I looked for the thickness of a film with (11-20) faces that gives ZnCdO2 (P3m1) a band gap of 0.709 eV, allowing 0.020 eV either way. The calculations use PBEsol in GPAW. I used structures relaxed with r2SCAN as input for these calculations. The available runs cover 5.1, 6.8, 8.4 and 10.1 Å and nothing in between.

Starting at 6.8 Å, I obtain 0.885 eV. The result lies above the target. I do not yet know which way to go, so I try 8.4 Å, which gives 0.718 eV. This lies close enough to the target of 0.709 eV, and I stopped after two runs.